Which biaxial strain in its plane brings Bi2Sb4Te6Se3 (single layer) to the desired ionisation energy

The task was to determine the biaxial strain in its plane that brings the ionisation energy of Bi2Sb4Te6Se3 (single layer) to 5.28 eV within 0.01 eV. I used PBEsol in VASP for this. The crystal structures had been relaxed beforehand with PBE. As it stands, we can compute results at 0, +1, +2 and +4 % and at no other settings.

A first run at 0 % gave a value of 5.18 eV. +1 % was tried next, because the first run, made at the end of the range of settings, gave a value that was too low and left candidates on one side only. It gave 5.23 eV.

A linear estimate from the last two runs places the target at about +2.0 %. I ran the nearest available setting, +2 %, and obtained 5.28 eV. With this result the target is met within the tolerance, after three runs.